Suppose we want a crystal with a formation energy of -0.8221 eV/atom, give or take 0.0900 eV/atom, among 11 crystals of space group P-3m1. We calculate the formation energy of the candidates one by one with MACE-MPA-0+D3(BJ), using MACE 0.3.16.

For each candidate we already know the mean atomic mass, as the following table shows.

| candidate | mean atomic mass (u) |
|---|---|
| CsNaSeO4 | 42.7 |
| MoSeS | 69.0 |
| Mg2ZnO3 | 27.0 |
| BaHfAs2O8 | 49.5 |
| Cd3H4O5 | 35.1 |
| Li2MgO2 | 14.0 |
| Bi4Sb2Se3 | 146.3 |
| GaInSe2 | 85.6 |
| Bi4As2Se3 | 135.9 |
| LaScAl2O6 | 33.4 |
| Bi4P2Se3 | 126.1 |

Among crystals of space group P-3m1, earlier results show that the formation energy is mostly higher when the mean atomic mass is higher. This guided which candidate we tried. The calculation for LaScAl2O6, the first candidate, gives -3.3311 eV/atom. We need to bring the value up, so the next crystal should have a higher mean atomic mass. We pick Bi4As2Se3 (135.9 u) and get -0.2277 eV/atom. If the result changes linearly with the mean atomic mass through the last two points, the target lies at about 116.3 u. We therefore take Bi4P2Se3, whose mean atomic mass of 126.1 u is the closest left, and get -0.1937 eV/atom. With Bi4P2Se3, the value went the wrong way, contrary to what the rule of thumb suggests. Evidently the mean atomic mass alone does not decide the outcome. We carry on. We need to bring the value down, so the next crystal should have a lower mean atomic mass. We pick MoSeS (69.0 u) and get -0.8294 eV/atom. So this is the crystal that was sought, and the search ends at this point.